## Finding the pressure that gives TaVSe5 (I4mm) a chosen density of states near the Fermi level

At which pressure does the density of states near the Fermi level of TaVSe5 (I4mm) reach 0.639 states/eV per atom, within 0.005 states/eV per atom? Calculations with PBE+SOC in GPAW 26.7.0 answer this. Before these calculations, the structures had been relaxed with another method, PBEsol. Calculations are available only at the following settings: 0, 2, 4 and 8 GPa.

At 4 GPa, the first calculation gives 0.618 states/eV per atom. This is too low, and a single run does not show which way to go. So a second run is made at 2 GPa. It gives 0.641 states/eV per atom. That is close enough to 0.639 states/eV per atom, and the search stops after two runs.